## Aluminium-doped crystals: selection by substitution energy

Search among 10 aluminium-doped crystals for a substitution energy of −0.61 eV (tolerance 0.09 eV). Each candidate run separately, PBEsol in the unnamed code. From earlier calculations, change in volume per atom is already available for each candidate:

| candidate | crystal structure | defect | change in volume (%) |
|---|---|---|---|
| MgZnO2 | R-3m | Al-doped, cell of 32 atoms | 0.840 |
| Fe3Sn | P6_3/mmc | Al-doped, cell of 24 atoms | −2.090 |
| Pt2Bi3Sb | R-3 | Al-doped, cell of 24 atoms | −0.927 |
| SrPt3P | P4/nmm | Al-doped, cell of 30 atoms | 0.203 |
| CaZnC2O6 | R-3 | Al-doped, cell of 40 atoms | 1.262 |
| Ni2Pd2SiGe3 | Pm | Al-doped, cell of 32 atoms | 0.261 |
| YScSi2O7 | C2 | Al-doped, cell of 33 atoms | 1.750 |
| InP | rock salt | Al-doped, cell of 32 atoms | −1.231 |
| InCuO2 | R-3m | Al-doped, cell of 28 atoms | −4.290 |
| Si3Sn | R-3m | Al-doped, cell of 32 atoms | −1.152 |

For aluminium-doped crystals, earlier results give a trend: where the change in volume per atom is larger, the substitution energy is mostly higher. The choice of candidates follows this.

Began with Al-doped Pt2Bi3Sb, which gives 0.61 eV.

Above target, so smaller change in volume per atom next: Al-doped Fe3Sn, change in volume per atom −2.090 %, gives −0.66 eV.

Al-doped Fe3Sn reaches −0.66 eV, which meets the target. Two runs in total.